**Finding the strain along [0001] under uniaxial stress at which SiGe3 (P-3m1) has the wanted volume per atom**

Using GFN1-xTB in tblite 0.8.0, we search for the strain along [0001] under uniaxial stress that brings the volume per atom of SiGe3 (P-3m1) to 23.94 Å³, accepting any result within 0.02 Å³. We can run the calculation at -0.8, 0, +0.8 and +1.6 %, but not at settings between these values.

Our first calculation was done at 0 %. It gives 23.73 Å³.

Our current value was too low. Physics helps here: stretching a crystal usually gives it more volume. That fixes the side of the next setting, +0.8 %, and the run there gave 23.83 Å³.

From a linear estimate through the last two points, the target lies near +1.68 %. We ran the closest available setting, +1.6 %, and obtained 23.93 Å³.

This lies close enough to the target value of 23.94 Å³, so no further runs are needed.